We search for the biaxial strain in the (001) plane that brings the in-plane stress of Cu2WS4 (P-42m) to −2.08 GPa ± 0.40 GPa. All runs use rev-vdW-DF2 in CP2K. Runs are possible only at -3, -1.5, +1.5 and +3 %.

At +1.5 %, the first run gives 1.68 GPa. So far the value is too high. We know that more stretching needs more tensile stress. The search therefore moves to −3 % and obtains −4.02 GPa.

A linear estimate from the last two runs puts the target near −1.5 %. We run at −1.5 %, the closest setting, and get −1.87 GPa. The target is met within the tolerance, and the search is complete.